Calculations with PET-OMAD-S, performed in UPET, were used to establish at which strain along [111] under uniaxial stress the mean nearest-neighbour distance of Si3N4 (I-43d) came to 1.7371 Å within a tolerance of 0.0006 Å. No settings other than -2, -1, 0, +1 and +2 % could be used for the runs.

At 0 %, the initial calculation yielded 1.7481 Å.

The current value was too high, and because stretching a crystal usually moves its atoms apart, the search turned to the side this implied. At -1 % the result was 1.7426 Å.

A linear estimate from the last two runs placed the target near -2.0 %. The run was made at the closest available setting, -2 %, and gave 1.7373 Å.

As this was within the tolerance, the search stopped at that point.

The runs described above are listed below in the order in which they were made.

```
strain (%)  mean nearest-neighbour distance (Å)
0                                        1.7481
-1                                       1.7426
-2                                       1.7373
```